## Elastic constant C12 across crystals of space group F-43m: progress toward a match

The question for this part of the work was which of 8 crystals of space group F-43m reaches an elastic constant C12 of 187.52 GPa, within 5.00 GPa. We answered it with PBEsol calculations in the unnamed plane-wave code, one candidate after another.

As a starting point, the formation energy of each candidate, obtained in earlier calculations, is given in the table below.

```
candidate,formation energy (eV/atom)
SiSn6O8,-1.61
TiNbRhMo,-0.41
ReTeS,-0.43
ZrSiO4,-3.03
ZrMnIrGe,-0.43
TaAgPtRu,-0.15
MnCoRhGe,-0.31
TiAlCuRh,-0.63
```

The selection was guided by the trend seen earlier for crystals of space group F-43m, in which a higher formation energy mostly comes with a higher elastic constant C12.

The search opened with TaAgPtRu, which gave 247.32 GPa. Since the value lay above the target, the next candidate was TiAlCuRh, which has a lower formation energy of −0.63 eV/atom, and its calculation returned 162.19 GPa. That was lower than wanted, so the search continued with TiNbRhMo, which has a higher formation energy at −0.41 eV/atom. Its result was 135.17 GPa. Contrary to the trend we had relied on, TiNbRhMo moved the result away from the target, which tells us that more than the formation energy is at work. We went on with the search. With the value below the target, we moved to MnCoRhGe, whose formation energy of −0.31 eV/atom is higher, and found 185.97 GPa. The search therefore stopped with this crystal as the one being looked for.